## Choosing one of the crystals that contain barium by its effective electron mass

The question here was which of the 12 crystals that contain barium reaches an effective electron mass of 0.429 mₑ to within 0.020 mₑ. I used RPBE in VASP 6.6.1 and calculated the candidates one after the other. Before these calculations, I had relaxed the crystal structures with PBEsol.

For each candidate, the band gap is known from earlier calculations, as shown in the following table.

```
candidate,structure,band gap (eV)
Ba3Ti2SnO9,P4/mmm,1.854
BaSrP4O12,P2/m,5.514
Ba3ZrTi2O9,P4mm,1.864
BaSrBi4O12,P2/m,1.518
Ba10As5Br4Cl,R-3m,1.192
Ba3CaNb2O9,P6_3/mmc,3.284
Ba10P5Br4Cl,R-3m,1.267
BaB2S4,Cc,2.712
BaSrZr2O6,P4/mmm,3.363
BaCa2As2,Cmc2_1,0.722
BaSrHf2O6,P4/mmm,3.766
BaSrAs4O12,P2/m,3.518
```

For crystals that contain barium, earlier results suggest that the effective electron mass is mostly larger when the band gap is larger. I used this rule to pick candidates.

The first candidate I calculated was Ba10P5Br4Cl, and its effective electron mass came out as 0.470 mₑ. Because the result was too high, I looked for a smaller band gap and chose Ba10As5Br4Cl at 1.192 eV. I got 0.442 mₑ. This crystal is the one I was looking for, so the search ended there.